# The share of Fe replaced by Pt that gives FeNi (P4/mmm) a chosen net spin moment per atom

The task is to find a share of Fe replaced by Pt for FeNi (P4/mmm). At that share of Fe replaced by Pt, the net spin moment per atom should be 1.37 μB, within 0.05 μB. Calculations with PBEsol in the unnamed plane-wave code answer this. The settings at which a calculation may be performed are restricted to 0, 25, 50, 75 and 100 %.

The first result is 0.52 μB. It comes from the run at 100 %.

The first value was too low. It came from a setting at the end of the range. Every other setting lies on the same side. We try 50 % and get 1.18 μB.

A straight line through the last two runs reaches the target at about 36 %. The nearest available setting is 25 %. It gives 1.40 μB.

The target is met within the tolerance. That ends the search after three runs.